Adjusting strain along [010] under uniaxial stress to reach a set density for Y2TaNbO8 (C2)

PW91 calculations in SIESTA are used to find at which strain along [010] under uniaxial stress the density of Y2TaNbO8 (C2) equals 6.292 g/cm³, within 0.010 g/cm³. The accessible settings are limited to -3, -1.5, 0, +1.5 and +3 %, and no intermediate values can be run.

At 0 %, the first run gives 6.398 g/cm³. It is known that stretching a crystal usually lowers its density. With the current value too high, the search moves to +1.5 %, and the run returns 6.342 g/cm³. Next, a linear estimate through the last two runs gives about +2.8 %, so the run is made at +3 %, the nearest available. It gives 6.286 g/cm³. Here the result falls within the tolerance, which concludes the search.